The target is a strain normal to the plane of 2.11 % for InAgAsCl (I2_12_12_1), within 0.20 %, and the variable to adjust is the biaxial strain in the (001) plane. Each run was a calculation with PBE in VASP. For this part of the report, the only settings that could be modelled were -2, -1, +1 and +2 %.

Starting at +1 % gives a value of -1.01 %. It is known that a crystal that is stretched in a plane usually gets thinner across it. As the result up to this point was too low, this pointed towards -1 %, which gave 1.01 %. A straight line through the last two runs reaches the target at about -2.1 %. The nearest available setting is -2 %, which gives 2.05 %. This is close enough to 2.11 % to meet the tolerance, and so the search ended.